**Which pressure gives KYMgN2 (P-4m2) the wanted minimum optical phonon frequency**

The target is a minimum optical phonon frequency of 45.0 cm⁻¹ for KYMgN2 (P-4m2), within 1.0 cm⁻¹, and the setting to find is the pressure. The runs used PBEsol in VASP. Settings other than 0, 1, 2, 3 and 4 GPa cannot be run.

I started at 2 GPa, which gives 57.9 cm⁻¹. This is above the target, and the direction is not yet known. A second run at 3 GPa gives 63.5 cm⁻¹. A linear estimate through the last two runs gives about −0.3 GPa. 0 GPa is the nearest setting there, with 44.4 cm⁻¹. This meets the target of 45.0 cm⁻¹ within the tolerance, and the search stops after three runs.

The runs above, in the order they were done:

| pressure (GPa) | min. optical phonon at Γ (cm⁻¹) |
|---|---|
| 2 | 57.9 |
| 3 | 63.5 |
| 0 | 44.4 |